**Selecting among crystals of space group Pmm2 by effective electron mass**

Out of 10 crystals of space group Pmm2, one with an effective electron mass of 0.577 mₑ is wanted, within 0.030 mₑ. The effective electron mass of each candidate is calculated separately, with PBE in VASP.

The following table gives the band gap of the candidates, based on earlier calculations.

\begin{tabular}{lr}
\hline
candidate & band gap (eV) \\
\hline
GdScO3 & 1.5 \\
Cs2Pb2I3F3 & 2.6 \\
Nb2O5 & 1.4 \\
YScAl2Ga2N6 & 1.5 \\
B4P3N & 0.7 \\
Y2AlGaN4 & 1.2 \\
Ba3Ti2SnO9 & 1.9 \\
YAl3Ga2N6 & 0.4 \\
Al2GaInSb4 & 0.3 \\
Sc2AlGaN4 & 1.4 \\
\hline
\end{tabular}

Since earlier results for crystals of space group Pmm2 mostly pair a larger band gap with a larger effective electron mass, the band gap of each candidate serves as a guide to its effective electron mass.

We start with Sc2AlGaN4, which gives 0.816 mₑ.

This is too high, so the next candidate has a smaller band gap: Y2AlGaN4, whose band gap is 1.2 eV. It gives 0.601 mₑ.

This crystal meets the requirement, and the search ends here.